Using VASP 6.6.1 with MS0, we search for the strain along [0001] under uniaxial stress that brings the density of LuAuSi (P-6m2) to 11.845 g/cm³ within 0.008 g/cm³. The accessible settings are restricted to 0, +0.75, +1.5 and +2.25 %.

The run at 0 % returns 12.001 g/cm³.

Because stretching a crystal usually lowers its density, a value that is too high points to +1.5 %. It gives 11.896 g/cm³.

A straight line through the last two runs reaches the target at about +2.23 %. The nearest available setting, +2.25 %, gives 11.845 g/cm³.

The result lies within tolerance, so the search stops after three runs.

The table below lists every run in chronological order.

| strain (%) | density (g/cm³) |
|---|---|
| 0 | 12.001 |
| 1.5 | 11.896 |
| 2.25 | 11.845 |